Using LDA in GPAW, we go through 11 crystals that contain gallium one by one, looking for a band gap of 1.43 eV within 0.06 eV. Before these calculations, all structures were relaxed with PBE. For every candidate, the mean atomic mass is known in advance. Here they are:

```
candidate      structure  mean atomic mass (u)
Ga3In4BN8             Pm                  49.5
Al3GaSbAs2P         Amm2                  56.7
Ga6SbAs3P2            Cm                  68.9
Al2GaBN4            Aem2                  23.8
AlGa2In2As2P3         Cm                  63.9
Al2GaBP4              Cm                  32.3
Ga3In3Sb5P            Cm                  99.5
Ga2S3                 Cc                  47.1
GaGeBiSe4          I-4m2                  95.3
Ga2Sb4As4PN         C222                  80.9
Al2Ga4As3P3           Cm                  54.2
```

In earlier results for crystals that contain gallium, the ones whose mean atomic mass is higher mostly have a band gap that is smaller, so the mean atomic mass is a useful guide here.

To start, we calculate Al2GaBN4 and get 2.96 eV.

The value lies above the target, and Ga6SbAs3P2, whose mean atomic mass of 68.9 u is higher, is tried next. The result is 0.00 eV.

A linear estimate based on the last two results gives a mean atomic mass of roughly 47.1 u. Among those left, Ga2S3 is closest at 47.1 u. Its result is 1.47 eV.

That matches the target of 1.43 eV, and the search ends after three runs.